The goal is to find, among 12 films that contain sulfur, one with an electron affinity of 0.77 eV to within 0.10 eV. We compute the electron affinity candidate by candidate, using PBE0@PBE in GPAW. For the structures, we used ones already relaxed with r2SCAN, a separate method from the one used here.

Here is the band gap for every candidate, taken from earlier calculations:

| candidate | crystal structure | film | band gap (eV) |
|---|---|---|---|
| MgCdSeS(11-20) | P3m1 | 10.4 Å | 3.54 |
| HfSnS4(110) | Imma | 7.8 Å | 2.52 |
| Cd2HgS3(11-20) | P3m1 | 4.1 Å | 3.36 |
| KBiS2(11-20) | R-3m | 12.3 Å | 3.24 |
| Ag3PS4(100) | Pmn2_1 | 11.3 Å | 3.64 |
| AgGaS2(110) | I-42d | 6.0 Å | 3.76 |
| Ga2SeS(100) | Pmn2_1 | 9.3 Å | 2.52 |
| KInS2(11-20) | R-3m | 7.9 Å | 4.11 |
| PbSbS2Br(100) | C2/m | 20.5 Å | 2.11 |
| La2SO2(10-11) | P-3m1 | 6.2 Å | 5.11 |
| CsCSN(100) | Pnma | 11.9 Å | 5.87 |
| LaSO(110) | Cmce | 10.9 Å | 3.63 |

Going by earlier results for films that contain sulfur, those whose band gap is larger mostly have an electron affinity that is smaller. That steers the next pick.

Our first calculation is for HfSnS4(110), which comes to 4.65 eV. The value is too high. A crystal with a larger band gap is taken next, CsCSN(100) (5.87 eV), and gives 0.78 eV. Here we have it: this crystal is the one we wanted.